**A target formation energy among crystals that contain scandium**

Among 10 crystals that contain scandium, we look for one with a formation energy of −0.998 eV/atom, to within 0.030 eV/atom. Calculations use PET-OMat-S+D3(BJ) in UPET, one candidate per run.

For each candidate, the mean atomic mass is known in advance:

```
candidate	structure	mean atomic mass (u)
ScTaCl8	P2	51.0
Sc5InN6	P4/mmm	35.3
Y2ScAlN4	C2/m	38.2
Sc6AlInN8	Pmmm	32.7
GdScAlN3	Imm2	45.2
Y2ScInN4	R3m	49.2
ScZnCdCuS4	I-4	51.8
Sc2AlIn2N5	Cm	41.7
YScIn2N4	P4mm	52.4
Sc2AlInN4	Pmm2	36.0
```

Among crystals that contain scandium, a higher mean atomic mass has mostly gone with a higher formation energy in earlier results, and this guides which candidate we try.

The first candidate is ScTaCl8, with a formation energy of −1.900 eV/atom.

The result is below the target, which points to a crystal with a higher mean atomic mass. For YScIn2N4, with a mean atomic mass of 52.4 u, the value obtained is −0.924 eV/atom.

The linear estimate from the last two results points to a mean atomic mass near 52.3 u. The nearest remaining crystal is ScZnCdCuS4 (51.8 u), which gives −0.975 eV/atom.

This crystal meets the target, and the search ends after three runs.